Which of 8 crystals of three elements has an effective hole mass of 0.352 mₑ, within 0.040 mₑ? The effective hole mass is calculated with PBEsol in SIESTA, one candidate at a time. The following table shows the minimum direct gap of each candidate. These values come from earlier calculations.

```
candidate  structure  minimum direct gap (eV)
Si3Pb2C5          C2                    1.916
ZnCd3Se4        P3m1                    0.755
CdSnF4          R-3m                    3.227
CaAg2S2        P-3m1                    0.921
ScSbSe3          R3m                    0.658
Li2AgF3       I4/mmm                    2.535
BaZrN2        P4/nmm                    0.869
Cd6TeSe5          R3                    0.637
```

In earlier results for crystals of three elements, those with a larger minimum direct gap mostly had a larger effective hole mass. This rule shapes which candidate comes next. The first candidate is CdSnF4. Its effective hole mass comes out at 3.123 mₑ. That is too high, so the next candidate should have a smaller minimum direct gap. The choice is Cd6TeSe5, whose minimum direct gap is 0.637 eV. It gives 0.194 mₑ. The last two results define a straight line. It reaches the target at a minimum direct gap of roughly 0.777 eV. ZnCd3Se4, at 0.755 eV, is the nearest candidate left, and it gives 0.206 mₑ. This is below the target. A candidate with a larger minimum direct gap should help, and CaAg2S2 has one, at 0.921 eV. Its result is 0.380 mₑ. That result is close enough to the target of 0.352 mₑ. The search ends with this crystal.